A crystal with a target minimum direct gap among crystals of four elements

Which of 12 crystals of four elements has a minimum direct gap of 3.76 eV, within 0.10 eV? I worked through them one at a time with r2SCAN+rVV10 calculations in VASP. The crystal structures come from a prior PBE+D3(BJ) relaxation.

For each candidate I already had the mean atomic mass, shown in this table.

```
candidate,structure,mean atomic mass (u)
ZnCdSn2O4,P4mm,60
Bi4Te4SeS,C2/m,146
ZrSn2Se5S,P3m1,84
W3MoSe4S4,Cm,91
WMo3Se2S6,P3m1,68
In4TeSeS2,P3m1,91
Sb2As2Te3Se3,Cm,101
Bi2Sb2Te5Se,Cm,138
Ca2SnPbF8,P4mm,47
In3TeSeS,Cm,97
HfSb2H2O6,P-3m1,47
Ga2Tl2Se3S,P3m1,102
```

For crystals of four elements, earlier results show that those with a higher mean atomic mass mostly have a smaller minimum direct gap, so I used that to guide the choice.

First I calculated ZnCdSn2O4 and got 0.80 eV.

To bring the value up, Ca2SnPbF8 is chosen for its lower mean atomic mass (47 u). Result: 3.72 eV.

So this crystal is the answer, after two runs.